### Biaxial strain in the (001) plane needed for the target strain normal to the plane of WSiGe2O8 (Immm)

This report tracks a search for the biaxial strain in the (001) plane that brings the strain normal to the plane of WSiGe2O8 (Immm) to −0.7 % within 0.1 %, using PBE in VASP. The available settings are limited to -2.4, -1.2, +1.2 and +2.4 %.

The first result, at −1.2 %, is 0.4 %. The value so far is too high. Since a crystal that is stretched in a plane usually gets thinner across it, the next run used +1.2 %, which gave −0.4 %. A linear estimate from the last two runs puts the target near +2.1 %. We run at +2.4 %, the closest available setting, and get −0.7 %. This is close enough to the target, and the search ends after three runs.